**Dependence of the volume per atom of MnNi (CsCl type) on pressure**

The question addressed here is at which pressure the volume per atom of MnNi (CsCl type) reaches 11.37 Å³, within 0.05 Å³. It is answered by PBEsol calculations in Quantum ESPRESSO 7.5. Calculations can be carried out only at 0, 5, 10 and 15 GPa.

The first run, at 0 GPa, gives 11.79 Å³.
The current value is too high. It is known that pressure lowers the volume per atom. The search therefore moves to 10 GPa, which yields 11.22 Å³.
The target is enclosed by the runs at 0 GPa and 10 GPa. A run at 5 GPa, which lies between them, gives 11.49 Å³.
Between 5 GPa and 10 GPa, two neighbouring settings, the result passes through the target value of 11.37 Å³, yet neither setting gives a result within the tolerance. 5 GPa is the closer of the two, with 11.49 Å³. By linear interpolation, the target would be reached at about 7.2 GPa.